Runs with PBE+D3(BJ) in the unnamed plane-wave code search for the share of S replaced by Se that brings the volume per atom of HfSnS4 (P3m1) to 25.32 Å³, within 0.10 Å³. Runs are possible only at 0, 37.5, 50, 87.5 and 100 %.

At 87.5 %, the first result is 24.97 Å³. That is too low. One run cannot show which way to go, so a second one follows at 50 %. It gives 23.85 Å³. Drawing a straight line through the last two results puts the target at about 99 %. The run at 100 %, the nearest setting, gives 25.28 Å³. That is within the tolerance of the target, so the search ends.